## Biaxial strain in the (001) plane as a control on the density of Ta (bcc)

The question here concerns Ta (bcc): for what biaxial strain in the (001) plane is its density equal to 16.731 g/cm³, within 0.010 g/cm³? I address it with r2SCAN, as implemented in the unnamed code. Calculations are available only at the following settings: -0.5, 0, +0.5 and +1 %.

The run at 0 %, with which I began, gives 16.653 g/cm³. The search has so far produced a value that is too low. As stretching a crystal usually lowers its density, the setting to try next is -0.5 %. Its result is 16.725 g/cm³. With this result inside the tolerance, no further runs are needed. The search took two runs.